Which strain along [0001] under uniaxial stress gives Ti2CN (P-3m1) the wanted mean nearest-neighbour distance

To find the strain along [0001] under uniaxial stress at which the mean nearest-neighbour distance of Ti2CN (P-3m1) is 2.144 Å, within 0.001 Å, I ran a series of calculations with MACE-MPA-0 in MACE 0.3.16. I should add that I can only run the calculations at 0, +0.75, +1.5 and +2.25 % and at nothing in between.

The first setting was 0 %, with a result of 2.140 Å.

Since the value was too low and stretching a crystal usually moves its atoms apart, the sensible next step was +0.75 %. It gave 2.144 Å.

Since this lies within the tolerance, the search was complete after two runs.